### A search among crystals of space group Pna2_1 for a given formation energy

This section reports on a search among 15 crystals of space group Pna2_1 for one with a formation energy of -0.96 eV/atom, with a tolerance of 0.05 eV/atom. Each candidate is calculated in turn with PET-OMAD-S in UPET. The candidates and their volumes per atom, as known from earlier calculations, are summarised below.

| candidate | volume per atom (Å³) |
|---|---|
| InAlN2 | 12.73 |
| ScBN2 | 9.02 |
| ZnGeN2 | 11.32 |
| ScGaN2 | 12.64 |
| MgSiAs2 | 23.48 |
| ZnSnN2 | 13.41 |
| MgSiSb2 | 29.87 |
| MgSiP2 | 20.85 |
| MgGeN2 | 11.79 |
| MgSiN2 | 10.67 |
| ScInN2 | 14.79 |
| GaInN2 | 13.30 |
| ZnSiN2 | 10.27 |
| LiInSe2 | 25.89 |
| BeSiN2 | 8.35 |

The choice among the candidates draws on earlier results for crystals of space group Pna2_1, in which those with a larger volume per atom mostly also have a higher formation energy.

The search started from ScInN2, for which the calculated formation energy is -0.89 eV/atom.

The result lies above the target. Accordingly, ZnSnN2 was selected, whose volume per atom of 13.41 Å³ is smaller. Its calculation yielded -0.08 eV/atom.

The result for ZnSnN2 moved away from the target, contrary to the rule of thumb, which indicates that volume per atom is not the only factor. The search continues. Because the result is too high, a candidate with a smaller volume per atom followed, namely BeSiN2 with 8.35 Å³. The calculated value is -1.37 eV/atom.

The last two results, taken on a straight line, point to a volume per atom of approximately 9.96 Å³. This is best matched among the remaining crystals by ZnSiN2, with 10.27 Å³. The result was -0.93 eV/atom.

This crystal is therefore the one sought, and the search is concluded after four runs.